### Which of the crystals of space group P4/mmm that contain silicon has the density I need

The question is which of 11 crystals of space group P4/mmm that contain silicon has a density of 7.9 g/cm³, within 0.2 g/cm³. I calculated candidates one at a time using MACE-MPA-0 in MACE. This table gives the mean atomic mass of each candidate, known before the search.

| candidate | mean atomic mass (u) |
|---|---|
| HfSiGe2O6 | 44.8 |
| ZnFe2Co4Si | 55.1 |
| TiCo2PdSi8 | 41.4 |
| HfTaSiC | 99.9 |
| Ni3IrSi8 | 49.4 |
| ZrTaSiC | 78.1 |
| TiTaSiC | 67.2 |
| Ni3RuSi8 | 41.8 |
| ZrAlSiC | 39.6 |
| Ca6SiSnO2 | 41.9 |
| Ru2Si5 | 48.9 |

The choice follows a trend seen earlier among crystals of space group P4/mmm that contain silicon, where a higher mean atomic mass mostly goes with a higher density.

I started with Ru2Si5, which gives 5.5 g/cm³. Since the result is below the target, I picked TiTaSiC, with a higher mean atomic mass of 67.2 u. Its result is 8.2 g/cm³. Above the target, so I went to a lower mean atomic mass. ZnFe2Co4Si (55.1 u) gives 8.0 g/cm³. That is close enough to 7.9 g/cm³, so the search ends with this crystal.